Which volume per atom gives P (fcc) a pressure of 17.5 GPa, allowing 1.0 GPa? The answer comes from calculations with LDA, run in the unnamed plane-wave code. Runs can only be done at 12.199, 12.753, 13.848, 14.416, 14.562 and 15.525 Å³. Nothing in between is available.

Starting at 14.562 Å³, the calculation returns -4.5 GPa. We know that a smaller volume means a higher pressure. With the value so far too low, the next setting to try is 13.848 Å³. It gives 0.0 GPa. The value moved toward the target without reaching it. Going further, to 12.753 Å³, gives 11.0 GPa. Joining the last two results by a straight line gives about 12.11 Å³ for the target. At 12.199 Å³, the nearest setting, the result is 17.7 GPa. The target of 17.5 GPa is met within the tolerance, and the search finishes after four runs.